Worked example: which biaxial strain in the (010) plane yields the wanted effective hole mass for SiSn3O8 (Pmmm)

The effective hole mass of SiSn3O8 (Pmmm) depends on the biaxial strain in the (010) plane. We look for the biaxial strain in the (010) plane at which it equals 1.730 mₑ, within 0.020 mₑ. All runs use r2SCAN+rVV10 in the unnamed plane-wave code. All crystal structures had been optimized with PBE before the calculations. The calculations are limited to the settings -2, -1, 0, +1 and +2 %.

Start with a run at 0 %. This gives 1.885 mₑ. We are above the target. To find the direction, we make a second run at +2 %. It yields 2.104 mₑ. A linear estimate from the last two runs gives about −1.4 %. The nearest setting we can use is −1 %. There the value is 1.803 mₑ. The linear estimate is −1.7 %. Of the available settings, −2 % is nearest. It yields 1.740 mₑ. The tolerance is met. The search took four runs.